## Matching a wanted formation energy among crystals of space group P1

Which of 11 crystals of space group P1 has a formation energy of −0.417 eV/atom, within 0.100 eV/atom? To answer this, the candidates are calculated one at a time with PBEsol in Quantum ESPRESSO 7.5. For each candidate, the volume per atom is already known from earlier calculations. The following table gives these values.

| candidate | volume per atom (Å³) |
|---|---|
| TiSi2GeN4O2 | 13.5 |
| Nb2SbAsO8 | 13.0 |
| CsAlSiO4 | 16.3 |
| Hg4Te2SeS | 30.8 |
| TaNbTe5Se3 | 26.2 |
| RuOs3GeSn3 | 16.5 |
| In10SbAs6P3 | 27.9 |
| Li3AlGa2S3O3 | 12.9 |
| HfSiGeO6 | 15.9 |
| W2MoTeO12 | 13.3 |
| Ge3Se5O | 24.3 |

The choice is guided by earlier results. For crystals of space group P1, those with a larger volume per atom mostly show a higher formation energy.

The first candidate is CsAlSiO4. Its formation energy comes out as −2.804 eV/atom. Since this is too low, Hg4Te2SeS is chosen next. Its volume per atom, 30.8 Å³, is larger. It gives −0.136 eV/atom. A straight line through the last two results puts the target at a volume per atom of about 29.3 Å³. Of the candidates left, In10SbAs6P3 comes nearest, at 27.9 Å³. It gives −0.178 eV/atom. This is too high. So the next candidate should have a smaller volume per atom. It is TaNbTe5Se3, with a volume per atom of 26.2 Å³. It gives −0.393 eV/atom. That matches the target. No further crystal needs to be checked.